Among 11 crystals of space group P-62m, one with a formation energy of −0.67 eV/atom, within 0.04 eV/atom, is sought. Calculations use PBEsol in ABINIT, for one candidate at a time. Earlier calculations provide the mean nearest-neighbour distance for each candidate, as listed in the table.

```
candidate  mean nearest-neighbour distance (Å)
ScNiGe                                  2.5430
HfMoSi                                  2.6073
TaN                                     2.0744
NbMoSi                                  2.5485
NaMg5                                   3.2036
ScCuGe                                  2.5775
ScRhGe                                  2.5948
TaMoSi                                  2.5456
ScHf5                                   3.0915
ScTi5                                   2.8633
Na5Mg                                   3.5213
```

In earlier results for crystals of space group P-62m, the mean nearest-neighbour distance and the formation energy mostly rise together. A larger mean nearest-neighbour distance thus points to a higher formation energy. This guides the choice.

We start with Na5Mg. The calculated formation energy is 0.06 eV/atom. This lies above the target. We therefore try ScTi5, whose mean nearest-neighbour distance is smaller, at 2.8633 Å. Its result is 0.03 eV/atom. Since the result is too high, TaN comes next. Its mean nearest-neighbour distance of 2.0744 Å is smaller. The calculation gives −1.39 eV/atom. A straight line through the last two results puts the target at a mean nearest-neighbour distance of about 2.4744 Å. Of the crystals left, ScNiGe comes nearest, with 2.5430 Å. It gives −0.84 eV/atom. The last two results suggest, on a straight line, a mean nearest-neighbour distance of about 2.6878 Å. So HfMoSi comes next, with 2.6073 Å. It gives −0.68 eV/atom. This crystal meets the target of −0.67 eV/atom. No more candidates need testing.